Screening crystals that contain calcium for a prescribed effective hole mass

Which of the 11 crystals that contain calcium has an effective hole mass of 0.322 mₑ? A result within 0.040 mₑ is accepted, and the effective hole mass is obtained for each candidate separately from rSCAN calculations in VASP.

The table below lists the band gap of the candidates, taken from earlier calculations.

```json
[
  {"candidate": "Ca2Pb2BiSbS", "structure": "I4mm", "band gap (eV)": 0.9},
  {"candidate": "CaSnB2O6", "structure": "R-3", "band gap (eV)": 4.7},
  {"candidate": "CaZnSe2", "structure": "P3m1", "band gap (eV)": 1.8},
  {"candidate": "CaCl2", "structure": "fluorite", "band gap (eV)": 5.3},
  {"candidate": "CaMgPb2P4", "structure": "I-4", "band gap (eV)": 0.8},
  {"candidate": "CaPbP2", "structure": "I-42d", "band gap (eV)": 1.1},
  {"candidate": "CaSe", "structure": "rock salt", "band gap (eV)": 2.5},
  {"candidate": "BaCa2PbBiSbS", "structure": "I4mm", "band gap (eV)": 0.6},
  {"candidate": "Ba4CaO5", "structure": "I4/m", "band gap (eV)": 2.5},
  {"candidate": "Ca2TaAlO6", "structure": "P4/mmm", "band gap (eV)": 2.0},
  {"candidate": "CaZnSeS", "structure": "P3m1", "band gap (eV)": 2.3}
]
```

Earlier results for crystals that contain calcium show that those with a larger band gap mostly have a larger effective hole mass. This is used to guide the choice of the next candidate.

A first calculation is made for Ca2Pb2BiSbS, giving 0.385 mₑ.

As the result is too high, CaMgPb2P4 is taken next, its band gap of 0.8 eV being smaller. The calculation gives 0.334 mₑ.

This crystal meets the target within the tolerance, and no further candidates are examined after two runs.